For Si3Ge3N8 (Pm), which share of Si replaced by Sn gives a band gap of 3.02 eV? A result within 0.10 eV counts. We find out with PBE in VASP. The calculations can be done at 0, 33.3, 66.7 and 100 %. No other settings are available.

The first try is at 66.7 %, and it gives 1.24 eV. That is too low. One run does not tell us which way to go, so we try a second setting, 33.3 %. It gives 2.02 eV. Good direction, but we need more. At 0 % the result is 3.08 eV. The search ends here, after three runs, since this result meets the target within the tolerance.

The table below lists all of these runs, in the order they were made.

```
share replaced (%)  band gap (eV)
66.7                         1.24
33.3                         2.02
0                            3.08
```